### Finding a crystal with a chosen formation energy among crystals that contain hafnium

Among 10 crystals that contain hafnium, one with a formation energy of -0.5515 eV/atom is wanted, to within 0.0500 eV/atom. The formation energy is obtained for each candidate in turn with r2SCAN, using VASP. The table below gives the mean nearest-neighbour distance of each candidate, taken from earlier calculations.

```
candidate   structure  mean nearest-neighbour distance (Å)
ZrHfTi2N4        P2/m                                 2.15
HfTi5C3N3          Cm                                 2.12
Zr3HfS8            P1                                 2.54
Zr3HfAl12        Amm2                                 2.82
ZrHf3Ga2         Fmm2                                 2.78
HfNb7N8          Cmmm                                 2.18
Hf3Nb2Se10     I4/mmm                                 2.79
HfSnTe4          Imma                                 2.90
HfMo2N3         P-6m2                                 2.21
Hf2Ti2CN3         R3m                                 2.19
```

For crystals that contain hafnium, previous results indicate that the mean nearest-neighbour distance and the formation energy tend to rise together, a larger mean nearest-neighbour distance mostly accompanying a higher formation energy. The next candidate is chosen with this in mind.

Beginning with HfMo2N3, the result is -0.8234 eV/atom.

The value is too low. A crystal with a larger mean nearest-neighbour distance is taken next, Zr3HfS8 (2.54 Å), and gives -1.7489 eV/atom.

The value for Zr3HfS8 departs from the target, contrary to expectation from its mean nearest-neighbour distance. Other factors play a part, and the search proceeds. Since the result falls short of the target, HfSnTe4 is chosen next for its larger mean nearest-neighbour distance of 2.90 Å. Its value is -0.5308 eV/atom.

That is within the tolerance: HfSnTe4 gives -0.5308 eV/atom, and three runs were needed in all.